The question is at which thickness of a film with (010) faces the density of states near the Fermi level of MgIn2 (C2/m) reaches 0.700 states/eV per atom, within 0.010 states/eV per atom. I answered it with calculations using PBEsol in VASP. Keep in mind that calculations could only be done for 4.3, 6.5, 8.7 and 10.8 Å.

Starting at 8.7 Å, the result is 0.517 states/eV per atom. Since the value is too low and a single point gives no direction, I tried 4.3 Å next, which gives 0.693 states/eV per atom. That is within tolerance of the target, so the search stops here.